To find an effective hole mass of 0.091 mₑ within 0.020 mₑ among 10 crystals that contain tellurium, we calculated the candidates one at a time with PBE in SIESTA.

Earlier calculations give the minimum direct gap of each candidate, listed below.

| candidate | minimum direct gap (eV) |
|---|---|
| Zn6TeS5 (Cm) | 0.97 |
| Zn2CdTe3 (Imm2) | 0.95 |
| Mg6Te5Se (P-3m1) | 1.01 |
| Mg4ZnTe3S2 (R3m) | 1.37 |
| Li5GaTeN2 (P4/mmm) | 0.72 |
| Y2MgTe4 (P-6m2) | 1.03 |
| Cd8Te6SeS (Pmm2) | 0.55 |
| Cs4Cu6Te5 (P31m) | 2.02 |
| Cd4HgTe5 (Imm2) | 0.35 |
| ZnBe3Hg2Te6 (P3m1) | 0.70 |

The choice is guided by earlier results for crystals that contain tellurium, where the effective hole mass is mostly larger when the minimum direct gap is larger.

A first calculation for Cs4Cu6Te5 gives an effective hole mass of 1.834 mₑ. Too high. We move to a smaller minimum direct gap and try Cd4HgTe5 (0.35 eV), which gives 0.088 mₑ. This crystal is the one we were after, and the search ends.